# The thickness of a film with (10-10) faces required for a chosen minimum direct gap in CuH (wurtzite)

The problem is to find the thickness of a film with (10-10) faces at which the minimum direct gap of CuH (wurtzite) reaches 1.32 eV, within 0.03 eV. Calculations with PBE in SIESTA are used to answer it. Before these calculations, the structures were relaxed with a different method, PBEsol. The admissible settings for a run are 4.9, 7.3, 9.8 and 12.2 Å. No other values can be treated.

Starting at 12.2 Å, we obtain 1.13 eV. The first run was placed at one end of the range of settings, and its result came out too low. Only settings on one side are left to try, so the search moves to 7.3 Å, which gives 1.33 eV. The result therefore meets the target within the tolerance. In total, two runs were needed.